Target: a maximum zone-centre phonon frequency without LO shift of 325.6 cm⁻¹, with a tolerance of 30.0 cm⁻¹, from a pool of 13 crystals of four elements. We calculate candidates one by one with PET-MAD-S 1.6 in UPET. The table shows the mean nearest-neighbour distance of every candidate, taken from earlier calculations.

```
candidate           mean nearest-neighbour distance (Å)
MgCdH3F (Amm2)                                    1.952
Cd6TeSe3S2 (Pm)                                   2.610
Na2LiSb3S6 (P2/m)                                 2.652
AlCd2AuSe4 (I-42m)                                2.492
Ca2WMoO8 (I-4)                                    1.893
WMoSi2Ge2 (Amm2)                                  2.616
CaZrPd4Bi2 (R-3m)                                 2.772
Be2InCuS4 (I-42m)                                 2.203
VInPb2O6 (Amm2)                                   1.962
SiSnPb2Sb4 (I-4)                                  2.943
TiWCN (Pmm2)                                      2.157
Ti3Nb2V2N7 (R3m)                                  2.099
HgSnPN (P3m1)                                     2.227
```

In earlier results for crystals of four elements, the maximum zone-centre phonon frequency without LO shift was mostly lower where the mean nearest-neighbour distance was larger. This tells us which candidate to try next. We start with HgSnPN: 591.8 cm⁻¹. Since that is too high, we choose AlCd2AuSe4, with a larger mean nearest-neighbour distance of 2.492 Å, and obtain 340.2 cm⁻¹. So this crystal is the one we were looking for.